A series of PBEsol calculations with VASP was used to identify the pressure at which the lattice parameter a of KLaS2 (R-3m) comes to 4.2068 Å, within 0.0050 Å. Calculations are available only at the following settings: 0, 1.5, 3 and 4.5 GPa.

The search started at 0 GPa with a result of 4.2418 Å.

It is known that pressure usually shortens the lattice parameters. As the value so far was too high, the search moved to 3 GPa, where the result was 4.1729 Å.

Drawing a straight line through the two most recent runs gives an estimate of about 1.5 GPa. The nearest setting available is 1.5 GPa, which yields 4.2046 Å.

This agrees with the target of 4.2068 Å within the tolerance, and the search ends after three runs.

For reference, all calculations are collected below in the sequence in which they were carried out.

| pressure (GPa) | a (Å) |
|---|---|
| 0 | 4.2418 |
| 3 | 4.1729 |
| 1.5 | 4.2046 |